At what strain along [0001] under uniaxial stress does the transverse strain of HfNbSi2C4 (P3m1) reach -0.45 %, to within 0.05 %? We answer this with calculations using PET-MAD-S 1.6 in UPET 0.3.1. The choice is restricted to -1.5, -0.75, +0.75 and +1.5 %, since these are the only settings at which a run can be made.

We begin at -0.75 % and obtain 0.26 %. So far the value is too high. Physics gives a clear hint here: a crystal that is stretched in one direction usually shrinks across it. Following that hint, we move to +0.75 % and obtain -0.23 %. A straight line through the last two runs reaches the target at about +1.42 %. The nearest setting available is +1.5 %, which gives -0.48 %. This is within the tolerance, and the search ends here after three runs.